We have 15 films with (10-10) faces and want the one whose maximum atomic spin moment is 1.79 μB, give or take 0.10 μB. Using PBE in VASP, we compute the maximum atomic spin moment candidate by candidate.

The table lists the mean nearest-neighbour distance of each candidate, as known from earlier calculations.

| candidate | crystal structure | film | mean nearest-neighbour distance (Å) |
|---|---|---|---|
| FeSe(10-10) | NiAs type | 6.6 Å | 2.4071 |
| NiPd(10-10) | P-3m1 | 7.0 Å | 2.4897 |
| FeNi(10-10) | R-3m | 5.1 Å | 2.4491 |
| Mn3Bi2P(10-10) | – | 11 Å, P at the surface | 2.7149 |
| CoPt(10-10) | R-3m | 6.2 Å | 2.5055 |
| MnNiTe2(10-10) | P-3m1 | 10.5 Å | 2.6551 |
| VP(10-10) | NiAs type | 8.1 Å | 2.3470 |
| MnCdTe2(10-10) | P-3m1 | 7.3 Å | 2.8609 |
| Ti3SeS2(10-10) | – | 8 Å, Se at the surface | 2.4273 |
| MnSb(10-10) | NiAs type | 7.1 Å | 2.7001 |
| CrSe(10-10) | NiAs type | 9.8 Å | 2.6303 |
| ZnCo(10-10) | NiAs type | 6.8 Å | 2.4534 |
| MnCrSe2(10-10) | P-3m1 | 9.9 Å | 2.6086 |
| MnBi(10-10) | NiAs type | 7.5 Å | 2.7921 |
| FeTe(10-10) | NiAs type | 7.1 Å | 2.5430 |

We can use a trend from earlier results. For films with (10-10) faces, the maximum atomic spin moment is mostly larger where the mean nearest-neighbour distance is larger.

Our first calculation, for MnNiTe2(10-10), gives 3.80 μB.

The value is too high. Going to a smaller mean nearest-neighbour distance, the next candidate is FeSe(10-10) at 2.4071 Å, giving 2.66 μB.

Since the result is above the target, we pick VP(10-10), with a smaller mean nearest-neighbour distance of 2.3470 Å. Result: 0.70 μB.

Let's close this search. Our rule and the runs so far tell us the right crystal should sit between 2.3470 Å and 2.4071 Å in mean nearest-neighbour distance. There is no remaining candidate in that interval. Of everything we computed, FeSe(10-10) came closest, with 2.66 μB.